To determine the thickness of a film with (111) faces at which Mg2Ge (antifluorite) attains a mean nearest-neighbour distance of 2.725 Å, within 0.001 Å, a series of r2SCAN calculations was carried out in VASP. Only the settings 3.7, 7.3, 11 and 14.7 Å can be examined, as the runs are restricted to these values.

A first run at 11 Å produces 2.716 Å. The result lies below the target. To find out which way to go, a further run at 14.7 Å was performed, which gives 2.725 Å. This lies within the tolerance, and the search ended there.